The aim is to find, among 11 crystals of space group P2/m, one with a formation energy of -2.5085 eV/atom, within 0.0900 eV/atom. Candidates are calculated one by one with PBE in SIESTA. Candidates and their volume per atom, from prior calculations:

| candidate | volume per atom (Å³) |
|---|---|
| Ru3WO8 | 10.98 |
| Co3NiTe4 | 18.36 |
| HfTiTaNbN4 | 10.82 |
| GaCd2AgO4 | 12.94 |
| Ba4SnPbO8 | 18.06 |
| Mg4SiSnO8 | 10.42 |
| Nb12AlAgPt2 | 17.65 |
| AlAgPt2W12 | 16.05 |
| HfW3O8 | 11.77 |
| GaCd4CuO6 | 12.34 |
| AlCd2AgO4 | 12.46 |

Trend from earlier results, limited to crystals of space group P2/m: larger volume per atom, mostly higher formation energy. Candidates are picked accordingly.

1. The search starts with GaCd4CuO6, which gives -1.1683 eV/atom.
2. To bring the value down, Mg4SiSnO8 is taken next, with a smaller volume per atom of 10.42 Å³. It gives -2.5003 eV/atom.

This is the crystal sought, and the search ends.